### Identifying a crystal with a set mean nearest-neighbour distance among crystals that contain nitrogen

Among 14 crystals that contain nitrogen, we search for one with a mean nearest-neighbour distance of 2.1430 Å within 0.0200 Å. Candidates are computed one by one using MACE-MPA-0 in MACE. The table below lists the known mean atomic mass of every candidate.

```
candidate     structure  mean atomic mass (u)
AlB3As2N2           R3m                 29.66
ZrHf2Si2GeN8         C2                 49.22
InAlN2            P-6m2                 42.45
Ga2In3AsN4          R3m                 61.49
HfMoN2              P-6                 75.61
GaAl3N4            P3m1                 25.84
GaIn5As3N3         P3m1                 75.88
Zr2CrMo5N8         P2/m                 51.64
MgAl2N2            R-3m                 21.26
Al2In3As3N2          Cm                 65.12
HfSi2Ge3N8           Pm                 40.33
Zr2Hf2CN3         P-3m1                 74.18
HfTiN2            P-3m1                 63.59
Rb2Ti2Cu2PN3       Fmm2                 46.68
```

Within crystals that contain nitrogen, previous results link a higher mean atomic mass mostly to a larger mean nearest-neighbour distance. The next candidate is chosen with this in mind.

1. First in line is AlB3As2N2, with a mean nearest-neighbour distance of 1.8460 Å.
2. A higher mean atomic mass is needed, and Zr2CrMo5N8 (51.64 u) is calculated next, returning 2.1575 Å.

This crystal is the one sought, and the search ends after two runs.